I search 9 crystals that contain chlorine for a refractive index of 1.622, within 0.020, calculating each candidate in turn with PBEsol in Quantum ESPRESSO 7.5. The band gap of each candidate is known from earlier calculations and is listed below.

| candidate | structure | band gap (eV) |
|---|---|---|
| Cs2PtCl6 | Fm-3m | 1.94 |
| Li4NCl | R-3m | 1.72 |
| Cs3BrCl2 | P-6m2 | 4.48 |
| K3BrCl2 | P-3m1 | 4.53 |
| AlCuCl4 | P-42c | 2.59 |
| CdCl2 | Pnnm | 2.58 |
| Cs2ClF | P4/mmm | 4.70 |
| CsCl | rock salt | 4.89 |
| K2TiCl6 | Fm-3m | 2.04 |

For crystals that contain chlorine, earlier results link a larger band gap to a lower value of refractive index in most cases. I pick candidates with this in mind.

First I calculate Li4NCl and get 2.021. Above the target. A crystal with a larger band gap comes next, Cs2ClF with 4.70 eV, giving 1.553. From the last two results, a linear estimate puts the target at a band gap of about 4.26 eV. Among the remaining crystals, Cs3BrCl2 is closest with 4.48 eV. It gives 1.609. This is the crystal I was looking for, so the search ends here.